**The mean nearest-neighbour distance of crystals of space group R3m: picking a crystal that meets a target**

Let us find, among 17 crystals of space group R3m, one whose mean nearest-neighbour distance is 1.7213 Å within 0.0400 Å. We calculate the candidates one by one with LDA in CP2K. The table below gives the mean atomic mass of each candidate, which is known beforehand.

```
candidate	mean atomic mass (u)
ZnHgSeS	94
GeAs2Te3S	91
AlBSbAs	59
In2GeTe4	116
Zn3Cd2S5	58
AlIn4P5	64
Mn3PO7	28
Al5BiSb4	83
Si8Ge5C	43
InTe	121
AgBiPI	119
Ga3In2As2N3	63
BiPTe2S	105
Cd2TeS	96
GaBN2	27
Zn3HgSe4	89
AlGa2In2Sb5	100
```

To choose the next candidate, we use a trend from earlier results for crystals of space group R3m: where the mean atomic mass is higher, the mean nearest-neighbour distance is mostly larger too. Starting with BiPTe2S, we get 2.7953 Å. Since the result exceeds the target, the next candidate has a lower mean atomic mass. This is GaBN2 (27 u), which gives 1.6405 Å. From the last two results, a straight line points to a mean atomic mass of about 32 u. Among those left, Mn3PO7 is closest with 28 u. The calculation gives 1.6967 Å. This crystal meets the target, and we have found it after three runs.